Which pressure gives Ni4Ag5Sn3 (P3m1) a mean nearest-neighbour distance of 2.604 Å, within 0.002 Å? Runs with PBEsol in VASP are used to find it. Runs are available only at 0, 1.5, 3, 4.5 and 6 GPa.

At 6 GPa, the first run gives 2.589 Å. The last result was too low. The next setting was chosen on the side indicated by a known effect. That effect is that pressure usually brings the atoms closer together. With 3 GPa, the value is 2.603 Å. No further runs are needed. The tolerance is met.